We seek the biaxial strain in the (111) plane for which the calculated in-plane stress of ZnCd3O4 (P-43m) equals 1.6 GPa within 0.2 GPa. All runs use PET-OMat-S in UPET. The setting can take only the values -1, -0.5, +0.5 and +1 %, and each run uses one of these.

The first run, at +0.5 %, gives 0.7 GPa. Result so far: too low. Physical basis for the next step: more stretching needs more tensile stress. Next setting: +1 %, giving 1.5 GPa. The result lies within the tolerance of the target value, and the search stops after two runs.